Determination of the biaxial strain in the (100) plane that yields a prescribed volume per atom in TiSi2O6 (C2)

The biaxial strain in the (100) plane at which the volume per atom of TiSi2O6 (C2) reaches 14.64 Å³, within 0.03 Å³, is sought here by calculations with PBEsol in VASP. The settings considered here are restricted to -1, -0.5, 0, +0.5 and +1 %.

A first calculation at 0 % gives 14.75 Å³.

It is known that stretching a crystal usually gives it more volume. With the current value too high, the calculation was therefore repeated at -0.5 %, which yielded 14.62 Å³. With this value, the target of 14.64 Å³ is met within the tolerance, so the search was ended after two runs.